The aim of this search is to find which of 10 crystals that contain selenium has a band gap of 0.89 eV, within 0.07 eV. The band gap is calculated for one candidate at a time with HSE06@PBE in GPAW 26.7.0. All calculations start from structures that had previously been relaxed with r2SCAN.

The known values of mean atomic mass for the candidates are collected in the table below.

| candidate | structure | mean atomic mass (u) |
|---|---|---|
| HgPb3Se2S2 | Cm | 131 |
| Mg2GaAgSe4 | Pmn2_1 | 68 |
| Zn4TeSe2S | Cm | 72 |
| Pb6Te3Se2S | C2/m | 151 |
| Mg3Zn2CdSe3S3 | P31m | 54 |
| MgCdHgSe3 | P3m1 | 96 |
| Y2CdSe4 | spinel | 87 |
| ZnAlGaSe4 | I-4 | 68 |
| ZnCd3Se2S2 | P3m1 | 78 |
| MgCd2Te2Se | Cm | 97 |

Within crystals that contain selenium, earlier results suggest that the band gap is mostly smaller where the mean atomic mass is higher. The candidates are chosen with this in mind.

The first candidate is MgCdHgSe3, whose band gap comes out as 1.05 eV. The result lies above the target. Accordingly, MgCd2Te2Se was selected, whose mean atomic mass of 97 u is higher. Its calculation yielded 1.77 eV. The result for MgCd2Te2Se moved away from the target, contrary to the rule of thumb, which indicates that mean atomic mass is not the only factor. The search continues. Since the value exceeds the target, the next candidate was chosen with a higher mean atomic mass. This is HgPb3Se2S2, at 131 u, and the result was 0.93 eV. This crystal meets the requirement, and the search is accordingly closed.